**Identifying a crystal with a specified elastic constant C13 among crystals that contain strontium**

Which of 12 crystals that contain strontium has an elastic constant C13 of 86 GPa, within 3 GPa? Candidates are calculated one at a time with PBEsol in VASP 6.6.1. The following table gives the formation energy of every candidate. These values come from earlier calculations.

| candidate | formation energy (eV/atom) |
|---|---|
| SrCuO2 (P4/mmm) | −1.812 |
| SrMnSO6 (P312) | −1.880 |
| Sr2Ti2P2OF2 (I4/mmm) | −2.465 |
| BaSrTi2O6 (P4/mmm) | −3.250 |
| BaSrHf2O6 (P4/mmm) | −3.482 |
| Sr2ZrTiO6 (P4/mmm) | −3.299 |
| SrMg2N2 (P4mm) | −0.716 |
| SrCd2Si2 (I4/mmm) | −0.248 |
| BaSrIN (R3m) | −1.205 |
| SrCa2AsN (P4/mmm) | −1.071 |
| BaSrPCl (P4/mmm) | −1.612 |
| SrCa2Sb2 (P-3m1) | −1.031 |

For crystals that contain strontium, earlier results indicate that the elastic constant C13 is mostly lower when the formation energy is higher. This rule guided the next choice.

The first calculation is for BaSrIN and gives 25 GPa.

Because the result is too low, Sr2ZrTiO6 is calculated next, as its formation energy of −3.299 eV/atom is lower. It gives 87 GPa.

This is the crystal being searched for, and the search ends after two runs.